This search covers 10 films with (110) faces. It seeks an ionisation energy of 6.862 eV (tolerance 0.100 eV) and calculates it with r2SCAN+D4 in VASP 6.6.1 for one candidate at a time. Structures were relaxed beforehand with r2SCAN. The band gap of each candidate, known from earlier calculations:

| candidate | crystal structure | film | band gap (eV) |
|---|---|---|---|
| Ca2AuN(110) | Cmcm | 3.4 Å | 0.8 |
| KCl(110) | CsCl type | 15.9 Å | 5.1 |
| Li2SiO3(110) | Cmc2_1 | 4.6 Å | 4.7 |
| HgCdTe2(110) | Pmc2_1 | 11.9 Å | 1.1 |
| MgO(110) | rock salt | 10.4 Å | 2.7 |
| ZnS(110) | zinc blende | 11.4 Å | 2.9 |
| RbBr(110) | rock salt | 14.9 Å | 4.4 |
| LaSO(110) | Cmce | 10.7 Å | 2.2 |
| NaHS(110) | P2_1/m | 8.7 Å | 3.9 |
| SiO2(110) | I-42d | 5.3 Å | 4.9 |

Among films with (110) faces, a larger band gap has mostly gone with a higher ionisation energy in earlier results, and the choice follows this.

The first candidate is HgCdTe2(110). Its ionisation energy comes out at 5.310 eV.

Too low. Next comes MgO(110), with a larger band gap of 2.7 eV, giving 4.824 eV.

MgO(110) goes the wrong way despite its band gap. Other factors count too, and the search continues. To bring the value up, SiO2(110) follows, whose band gap of 4.9 eV is larger. Result: 7.771 eV.

Joining the last two results by a straight line points to a band gap of about 4.2 eV. Among the rest, RbBr(110), at 4.4 eV, is closest. Its result is 5.702 eV.

A linear estimate gives a band gap of about 4.7 eV. The closest remaining candidate is Li2SiO3(110), at 4.7 eV, with 6.801 eV.

The match to 6.862 eV identifies this crystal as the one sought. Five runs were made in all.